### Finding a suitable minimum direct gap among crystals of space group R-3m

This example shows how to search 15 crystals of space group R-3m for a minimum direct gap of 2.77 eV, to within 0.10 eV, by calculating the minimum direct gap of one candidate at a time with r2SCAN+rVV10 in VASP. Before we begin, it helps to look at the mean nearest-neighbour distance of each candidate, known from earlier calculations.

```
candidate,mean nearest-neighbour distance (Å)
SrCa2P2O8,1.74
SnPbI4,3.21
TiS2,2.42
P2Se3,2.55
ZnTe,2.65
HfBrN,2.37
GeBi2Sb2I2,3.09
NaYS2,2.78
Sb2S3,2.71
Bi2Te2S,3.02
Bi2Se2S,2.87
Pb4P2Te2S5,2.84
Sc2Se3,2.65
Pb4Sb2Te2S5,2.96
BS,1.82
```

A helpful pattern from earlier results on crystals of space group R-3m is that a larger mean nearest-neighbour distance usually comes with a smaller minimum direct gap. We follow it when choosing.

First, ZnTe: the calculation gives 1.23 eV.

That is too low, so we pick a crystal with a smaller mean nearest-neighbour distance: HfBrN, whose mean nearest-neighbour distance is 2.37 Å. It gives 2.74 eV.

That falls within the tolerance, so the search among the crystals is complete.